# Finding the pressure that gives Co3Rh (P-6m2) a chosen density

We want the density of Co3Rh (P-6m2) to come to 10.23 g/cm³, give or take 0.05 g/cm³, by changing the pressure. Each run is a calculation with CHGNet 0.3.0 in the chgnet package. Only the following settings are available for runs: 0, 5, 10 and 20 GPa.

The run at 0 GPa comes first and gives 9.72 g/cm³. Our current result is too low. We know that pressure raises the density, and this tells us to move to 5 GPa. There the value is 9.98 g/cm³. A straight line through the last two runs reaches the target at about 9.8 GPa. The nearest available setting is 10 GPa, which gives 10.21 g/cm³. This result is close enough to the target of 10.23 g/cm³, and we stop here after three runs.

The runs discussed so far are summarised below, in the sequence in which they were performed.

```
pressure (GPa)  density (g/cm³)
0                          9.72
5                          9.98
10                        10.21
```